# Dependence of the volume per atom of ScAl2 (cubic Laves) on pressure

Calculations with GPAW at the PBEsol level are used to find the pressure at which ScAl2 (cubic Laves) has a volume per atom of 17.33 Å³ ± 0.08 Å³. No runs are provided outside the set 0, 2.5, 5 and 10 GPa.

The search starts at 0 GPa, which gives 17.79 Å³.

2.5 GPa is chosen next. The value so far is too high, and pressure lowers the volume per atom. The run with 2.5 GPa gives 17.34 Å³.

This is within the tolerance, and the search ends.